## Screening sheets that contain tellurium for a target ionisation energy

Among 11 sheets that contain tellurium, we look for one whose ionisation energy lies within 0.040 eV of 5.081 eV. The calculations use GPAW at the HSE06@PBE level, one candidate at a time. These calculations start from structures that had already been relaxed with PBE+D3(BJ).

The band gap of each candidate is known from earlier calculations and is listed below.

<table>
<tr><th>candidate</th><th>form</th><th>band gap (eV)</th></tr>
<tr><td>BiSb3Te5Se</td><td>single layer</td><td>1.035</td></tr>
<tr><td>Ga3In3Te2Se4</td><td>single layer</td><td>2.181</td></tr>
<tr><td>BiSbTeSe2</td><td>single layer</td><td>1.384</td></tr>
<tr><td>Bi4Te4SeS</td><td>2 layers</td><td>0.819</td></tr>
<tr><td>Re3Te2Se2Br</td><td>2 layers</td><td>1.294</td></tr>
<tr><td>Bi2Te3</td><td>parallel, Te over a deeper Te</td><td>0.842</td></tr>
<tr><td>Bi2SbAsTe5Se</td><td>single layer</td><td>0.920</td></tr>
<tr><td>BiSb3Te2Se4</td><td>2 layers</td><td>0.836</td></tr>
<tr><td>PtTe2</td><td>single layer</td><td>0.968</td></tr>
<tr><td>InTe</td><td>turned 180°, Te over In</td><td>1.467</td></tr>
<tr><td>Bi5SbTe9</td><td>2 layers</td><td>0.796</td></tr>
</table>

Among sheets that contain tellurium, a larger band gap has mostly gone with a higher ionisation energy in earlier results. The search uses this to decide which candidate to try.

1. For the first candidate, Bi2SbAsTe5Se, the result is 5.188 eV.
2. Since the value is too high, Bi5SbTe9 is tried next because of its smaller band gap of 0.796 eV. Its result is 5.002 eV.
3. A linear estimate from the last two results suggests a band gap of roughly 0.849 eV. The nearest remaining candidate is Bi2Te3, at 0.842 eV, which yields 5.060 eV.

As this falls within the tolerance, the search ends with this crystal after three runs.